Maximum zone-centre phonon frequency without LO shift of AlCuO2 (P6_3/mmc) versus biaxial strain in the (0001) plane: search for a target value

The maximum zone-centre phonon frequency without LO shift of AlCuO2 (P6_3/mmc) should reach 843 cm⁻¹, within 2 cm⁻¹. The biaxial strain in the (0001) plane needed for this is found by PBE calculations in VASP. Only the settings -3.6, -2.4, -1.2 and 0 % are accessible to the calculations.

A first run at 0 % gives 812 cm⁻¹.

With the value of the first run too low at the extreme setting, the search can proceed in one direction only. It continues with −2.4 %, giving 842 cm⁻¹.

This satisfies the target within tolerance, and the search ends.